**The search for a given density among crystals of three elements**

The question considered here is which of 8 crystals of three elements reaches a density of 8.244 g/cm³ to within 0.200 g/cm³. Calculations in the unnamed plane-wave code with r2SCAN+rVV10 address it, candidate by candidate. Values of the mean atomic mass, available beforehand for every candidate, are collected in the table below.

| candidate | mean atomic mass (u) |
|---|---|
| CdSiN2 (P-6m2) | 42.1 |
| Al2BrN (P-6m2) | 37.0 |
| NiIrSi2 (Pmn2_1) | 76.8 |
| TiNbSi (P-62m) | 56.3 |
| W2Te3S (Cm) | 130.4 |
| Co2SiGe (P2_1) | 54.6 |
| Ga4As3P (Amm2) | 66.8 |
| Hg3TeS2 (I4/mmm) | 132.2 |

For crystals of three elements, previous results suggest that the mean atomic mass and the density tend to rise together: those with a higher mean atomic mass mostly have a higher density. This serves as a guide in the present search.

Starting with W2Te3S, the calculated density is 9.036 g/cm³. To lower the result, a candidate with a lower mean atomic mass is selected, namely NiIrSi2 (76.8 u). It yields 9.693 g/cm³. This departs from the rule of thumb: the result for NiIrSi2 lies further from the target, so factors other than the mean atomic mass must also play a part. To lower the result, a candidate with a lower mean atomic mass is selected, namely Co2SiGe (54.6 u). It yields 8.124 g/cm³. The result matches the target of 8.244 g/cm³ within the tolerance, so this crystal is identified as the one sought.